# Setting the transverse strain of GeO2 (rutile) by strain along [100] under uniaxial stress

The goal is the strain along [100] under uniaxial stress at which GeO2 (rutile) has a transverse strain of -0.3 %, to within 0.1 %. Each run uses PBE in VASP. Only -1.6, -0.8, +0.8 and +1.6 % are open to calculation.

A first calculation at -1.6 % gives 0.5 %.

The result is too high, and a crystal that is stretched in one direction usually shrinks across it. So +0.8 % is the next setting. It yields -0.2 %. That is within the tolerance, so no further run is needed. Total: two runs.